# Memo: electronic permittivity requirement and candidate selection among crystals of two elements

To find which of 13 crystals of two elements reaches an electronic permittivity of 3.99 (within 0.20), candidates were run one by one with PBEsol in VASP. Known values of the band gap, from earlier calculations, are as follows.

| candidate | structure | band gap (eV) |
|---|---|---|
| Rb2Se | antifluorite | 1.808 |
| YbH2 | Pnma | 2.539 |
| AuCl | I4_1/amd | 1.435 |
| Ca3P2 | P-3m1 | 0.880 |
| CaH2 | Pnma | 2.803 |
| MgO | Pm-3n | 2.838 |
| ZrO2 | fluorite | 3.317 |
| BeS3 | P-42_1m | 1.811 |
| Li2Se | antifluorite | 2.808 |
| KBr | zinc blende | 4.328 |
| Ga2O3 | Cmcm | 1.437 |
| MgH2 | Pa-3 | 2.449 |
| GeO2 | P4_2/mnm | 1.561 |

Guided by earlier results for crystals of two elements, where a larger band gap mostly came with a lower electronic permittivity, the search picks candidates accordingly.

1. The first candidate is BeS3, and its electronic permittivity comes out as 8.47.
2. The value is above target. A larger band gap should help, so ZrO2 (band gap 3.317 eV) was run next and gives 5.85.
3. With the result too high, the search moves to KBr, whose band gap is 4.328 eV, a larger value. It yields 2.08.

After three runs, the search ends without a candidate. The guiding rule and the data collected place the required band gap between 3.317 eV and 4.328 eV, and no remaining untried candidate lies there. Closest result: ZrO2, with 5.85.